Which of the crystals of space group Cmmm that contain silicon has the wanted formation energy?

Which of 15 crystals of space group Cmmm that contain silicon has a formation energy of -0.81 eV/atom, within 0.10 eV/atom? We calculate the formation energy with LDA in GPAW, one candidate at a time.

For each candidate we already have the volume per atom from previous calculations:

```
candidate	volume per atom (Å³)
HfSiO4	9.969
SnSiO4	9.691
TaSi	15.096
NiPd3Si8	14.899
WSi	13.991
VSi	12.382
Co3NiSi8	12.363
TiSiO4	8.947
SiGeO4	8.488
TiTaSi2	14.572
ZrSiO4	10.031
ZrHfNi4Si4	13.024
HfSi	16.601
ZrSi	17.062
TiSi	13.790
```

Earlier results for crystals of space group Cmmm that contain silicon show that those with a larger volume per atom mostly have a higher formation energy. We use this to guide the choice of the next candidate.

The first candidate is TiTaSi2, with a formation energy of -0.45 eV/atom.

Since the result is above the target, we look for a smaller volume per atom. TiSi, at 13.790 Å³, gives -0.62 eV/atom.

From a linear estimate, a volume per atom of about 12.916 Å³ should hit the target. Of the remaining crystals, ZrHfNi4Si4 is closest at 13.024 Å³, and its result is -0.88 eV/atom.

Since this is close enough to -0.81 eV/atom, we have found the crystal and stop here after three runs.